**Biaxial strain in the (001) plane as a control on the volume per atom of BaZrO3 (I4/mcm)**

The task was to find the biaxial strain in the (001) plane that brought the volume per atom of BaZrO3 (I4/mcm) to 15.01 Å³, within 0.02 Å³. Calculations were done with rigid-ion Morse in LAMMPS. Runs were possible only at -0.5, 0, +0.5 and +1 %.

The search began at 0 %, with a result of 14.78 Å³. Because stretching a crystal usually gives it more volume, and the value so far was too low, we moved to +1 %. It gave 15.01 Å³. It was within the tolerance, so the search stopped there.